Solution: a crystal among crystals that contain tantalum with a set shear modulus

The task is to find, among 13 crystals that contain tantalum, one whose shear modulus is 150.82 GPa to within 5.00 GPa. Each candidate is calculated separately with PET-OMat-S in UPET.

For each candidate the formation energy is already known from earlier calculations:

```
candidate,structure,formation energy (eV/atom)
TaFe6Si6,P6/mmm,-0.41
TaPt,P4/nmm,-0.62
TaV5N6,P-6m2,-1.19
TaGeC2,P3m1,0.23
Ta2NiRuSi2,R-3m,-0.11
TaNb3Co12,P4/mmm,-0.17
TaNbGaCo3,P-6m2,-0.28
TiTaNbCo9,P4mm,-0.22
Ta2CoNiSi2,R3m,-0.50
TaVCN,Pmm2,-0.73
TaNb4N5,C2/m,-0.94
TiTaN2,P-6,-1.35
TaCo2Ni,Pmm2,-0.08
```

For crystals that contain tantalum, earlier results show that formation energy and shear modulus mostly move in opposite directions: a higher formation energy usually means a lower shear modulus. The choice follows from this.

1. First, TaGeC2 is calculated. The result is 73.59 GPa.
2. The result is below the target. We therefore turn to a crystal with a lower formation energy, namely TaFe6Si6 (-0.41 eV/atom), and obtain 89.02 GPa.
3. Too low. A lower formation energy should help, so the next candidate is TaNb4N5, with a formation energy of -0.94 eV/atom. It gives 104.14 GPa.
4. To bring the value up, we pick a crystal whose formation energy is lower: TiTaN2, at -1.35 eV/atom. The result is 152.55 GPa.

Its value matches the target of 150.82 GPa within the tolerance, and the search stops after four runs.